Screening crystals of space group I4/m for a target electronic permittivity

Target: an electronic permittivity of 3.52, within 0.20, among 11 crystals of space group I4/m. Each candidate is calculated separately with r2SCAN in the unnamed code.

From earlier calculations, the band gap of each candidate is already known:

| candidate | band gap (eV) |
|---|---|
| Al2TeSe4 | 1.714 |
| Sr2ZrTiO6 | 3.109 |
| Ca2ZnWO6 | 3.397 |
| Sr2ZnWO6 | 3.414 |
| Sr4CaO5 | 3.869 |
| Sr2MgWO6 | 3.453 |
| Al2Te5 | 1.501 |
| Sc4InN5 | 1.319 |
| Tl2TeS4 | 1.158 |
| Ga2Te5 | 1.301 |
| In2TeS4 | 1.862 |

Earlier results for crystals of space group I4/m show that those with a larger band gap mostly have a lower electronic permittivity. That guides which candidate to try.

Candidate 1 is In2TeS4, with an electronic permittivity of 6.94. The result is above the target, so the next candidate should have a larger band gap. Sr2ZrTiO6 has 3.109 eV and comes out at 4.84. Too high. Going to a larger band gap, I picked Sr2MgWO6 (3.453 eV), which gives 4.05. A straight line through the last two results puts the target at a band gap of about 3.684 eV. Among the remaining candidates, Sr4CaO5 comes nearest, at 3.869 eV. It gives 3.52. So Sr4CaO5 it is, with 3.52, close enough to 3.52. That took four runs.